## Choice of strain along [001] under uniaxial stress for a target density of Zr2HfTiO8 (I-4)

The density of Zr2HfTiO8 (I-4) should reach 6.741 g/cm³, within 0.009 g/cm³. The strain along [001] under uniaxial stress needed for this is found by PBEsol calculations in VASP. Only the settings 0, +1, +2 and +3 % are accessible to the calculations.

We start at 0 % and obtain 6.855 g/cm³. Because stretching a crystal usually lowers its density, a value that is too high points to the next setting, +2 %. It gives 6.763 g/cm³. Continuing in the same direction, a run at +3 % gives 6.717 g/cm³. Settings +2 % and +3 % are neighbours, and their results lie on either side of the target, 6.741 g/cm³. Neither is within tolerance, so no setting qualifies. The closest result is 6.763 g/cm³, for +2 %, and a straight line between the two reaches the target at about +2.5 %.